### Finding the pressure that gives LiLaHfTiO6 (F-43m) the wanted band gap

Let's find which pressure brings the band gap of LiLaHfTiO6 (F-43m) to 3.857 eV, within 0.007 eV. The calculations use HSE06 in VASP 6.6.1. Just so it's clear, the relaxation of the structures was done earlier, with PBE. We can only run the calculation at a fixed set of settings, namely 0, 2.5, 5 and 10 GPa.

At 10 GPa, the first calculation comes out at 4.003 eV. So the opening run was at the edge of the range, and it gave too high a value. There is no room to go further out, which means every remaining candidate is on one side. We take 2.5 GPa next and get 3.899 eV.

A linear estimate from the last two points puts the target near −0.5 GPa. So we go to 0 GPa, the closest available setting, and get 3.859 eV. This result is within the tolerance, which ends the search.